This example shows how to search for the pressure that brings the mean nearest-neighbour distance of Al3Ga3Sb2N4 (P3m1) to 2.1168 Å, within 0.0020 Å. Each run is an LDA calculation in CP2K. We are limited to a fixed set of settings here, namely 0, 2, 4 and 8 GPa, so no other values can be chosen.

We begin at 0 GPa, which gives 2.1235 Å.

So far the value is too high. Since pressure usually brings the atoms closer together, the next setting to try is 2 GPa, which gives 2.1132 Å.

No setting meets the tolerance. The target of 2.1168 Å falls between the results for 0 GPa and 2 GPa, which are next to each other in the list of settings. Of these, 2 GPa comes closest, giving 2.1132 Å. Drawing a straight line between the two results suggests the target would be reached at roughly 1.3 GPa.